### Which of the crystals that contain antimony has the mean nearest-neighbour distance we want

Which of these 11 crystals that contain antimony has a mean nearest-neighbour distance of 2.52 Å, within 0.04 Å? We find out by calculating mean nearest-neighbour distance for one candidate after another with revPBE in SIESTA. The table below gives the mean atomic mass for all candidates, known in advance.

| candidate | mean atomic mass (u) |
|---|---|
| Nb3Sb (Pm-3n) | 100.1 |
| BaSrVSbO6 (Pm) | 49.4 |
| SrCuSb (P6_3/mmc) | 91.0 |
| AlGa5Sb6 (Cm) | 92.2 |
| Sr2VSbO6 (Pm) | 44.4 |
| BaCo2SbAsO8 (R3) | 44.6 |
| Al2SbAs (P-4m2) | 62.7 |
| SrAg4Sb2 (R-3m) | 108.9 |
| Ni5CuSb2 (Amm2) | 75.1 |
| LaInSb (I4_1md) | 125.2 |
| ScGeSbTe4 (Cccm) | 107.1 |

For crystals that contain antimony, a higher mean atomic mass has mostly gone with a larger mean nearest-neighbour distance in earlier results, so that's a useful guide here.

1. Our first calculation is for SrAg4Sb2, and it gives 2.97 Å.
2. Too high. Next is Ni5CuSb2, whose mean atomic mass is lower at 75.1 u, and it gives 2.59 Å.
3. Fitting a straight line through the last two results, we'd want a mean atomic mass of roughly 68.9 u. Al2SbAs comes closest among the rest at 62.7 u. It gives 2.58 Å.
4. Since the result is above the target, we pick BaCo2SbAsO8 with its lower mean atomic mass of 44.6 u. That gives 1.98 Å.
5. This is too low. A crystal with a higher mean atomic mass is next. This is BaSrVSbO6, with a mean atomic mass of 49.4 u. It gives 2.03 Å.

Think of it as a window on mean atomic mass, from 49.4 u up to 62.7 u. The results so far, together with the rule behind the search, say the crystal for 2.52 Å belongs in there. No candidate we still have untried is inside the window. Al2SbAs is the closest, with 2.58 Å.